Which of these 8 crystals of two elements has a mean nearest-neighbour distance of 1.46 Å, give or take 0.05 Å? We go through them one by one, computing the mean nearest-neighbour distance with LDA in CP2K 2026.2. Each candidate's mean atomic mass is already available, as listed here:

| candidate | mean atomic mass (u) |
|---|---|
| Al4Cu (Immm) | 34.3 |
| TiAl3 (C2/m) | 32.2 |
| GeO2 (Fd-3m) | 34.9 |
| Ti3Ag (Cu3Au type) | 62.9 |
| LaAl6 (Pm-3m) | 43.0 |
| Al4Ni3 (C2/m) | 40.6 |
| SiH (P-3m1) | 14.5 |
| CaIn (I4/mmm) | 77.4 |

Among earlier results for crystals of two elements, those with a higher mean atomic mass mostly have a larger mean nearest-neighbour distance, so that is what guides the choice here.

1. Our first pick is CaIn. It comes out at 3.20 Å.
2. The value lies above the target. A crystal with a lower mean atomic mass should help, so SiH (14.5 u) is next, giving 1.49 Å.

So this is the crystal we were looking for.